# Tuning the density of NbW2MoS8 (Pmm2) through the biaxial strain in the (010) plane

Which biaxial strain in the (010) plane gives NbW2MoS8 (Pmm2) a density of 6.40 g/cm³? A result within 0.02 g/cm³ counts as a hit. Runs are made with GFN1-xTB in tblite. The calculations can be done only at -2, -1, 0, +1 and +2 %.

The first setting tried is 0 %. It yields 6.62 g/cm³. The result so far is too high. We know that stretching a crystal usually lowers its density. So the next run uses +1 %. It gives 6.51 g/cm³.

Draw a straight line through the last two results. It meets the target near +2.0 %. The closest setting we can use is +2 %, which gives 6.40 g/cm³. The tolerance is met. The search took three runs in total.

Here are all of these runs in one table. The first row is the earliest run.

```
strain (%)  density (g/cm³)
0                      6.62
1                      6.51
2                      6.40
```